We sought the strain along [100] under uniaxial stress at which the mean nearest-neighbour distance of AlGa2In3As6 (P-4m2) reached 2.4943 Å to within 0.0006 Å, using PET-OMAD-S+D3(BJ) calculations in UPET. Runs were possible only at 0, +1.2, +2.4 and +3.6 %.

The search began at 0 %, with a result of 2.4865 Å. So far the value had been too low. As stretching a crystal usually moves its atoms apart, the search continued at +2.4 %, where the result was 2.4925 Å. From a straight line through the last two points, the target lay at about +3.1 %. The run at +3.6 %, the nearest setting, gave 2.4953 Å. The target of 2.4943 Å fell between the results of two adjacent settings, +2.4 % and +3.6 %. Neither was within the tolerance, so the search found no setting. The closest result, 2.4953 Å, came from +3.6 %. A linear estimate placed the target near +3.2 %.